BaSrCl2F2 (Imma): finding the strain along [010] under uniaxial stress that gives a wanted volume per atom

We looked for the strain along [010] under uniaxial stress at which the volume per atom of BaSrCl2F2 (Imma) comes to 21.80 Å³, allowing a tolerance of 0.01 Å³. Each run used PBE+D3(BJ) in CP2K 2026.2. Bear in mind that we can only look at -1, -0.5, 0, +0.5 and +1 %, since those are the settings for which runs can be done here.

Starting from +0.5 %, the first result is 21.84 Å³.
The value so far is too high. Since stretching a crystal usually gives it more volume, the next setting to try is −0.5 %, which gives 21.75 Å³.
A straight-line estimate through the last two runs lands at about +0.06 %. Since 0 % is the nearest available setting, that was run next, giving 21.80 Å³.
That is close enough to the target of 21.80 Å³, and the search ends.